The aim here is to find the pressure at which the volume per atom of TaNbO5 (Pm) reaches 13.65 Å³, within 0.02 Å³. The calculations use r2SCAN in VASP. Only the settings 0, 1.5, 3, 4.5 and 6 GPa were available for the calculations.

The search begins at 0 GPa, with a result of 13.84 Å³. The value so far is too high. Since pressure lowers the volume per atom, the next setting should lie on the side that corrects this, so we try 3 GPa, which gives 13.65 Å³. The result is within the tolerance, so the search is complete after two runs in total.